### Biaxial strain in the (001) plane required for a target density in SiGeSn2O8 (Pm)

This memo describes a search for the biaxial strain in the (001) plane at which SiGeSn2O8 (Pm) has a density of 6.013 g/cm³, within 0.004 g/cm³. Each run is a calculation with MACE-MPA-0 in MACE. Runs are possible at 0, +0.5, +1 and +1.5 % and at no other setting.

We start at 0 %, which gives 6.039 g/cm³. So far the result is too high. It is known that stretching a crystal usually lowers its density, and this points to +0.5 % as the next setting. That run gives 6.011 g/cm³.

The run at +0.5 %, with 6.011 g/cm³, meets the target of 6.013 g/cm³. This took two runs in total. Interpolation between the runs puts the exact value of 6.013 g/cm³ at about +0.464 %.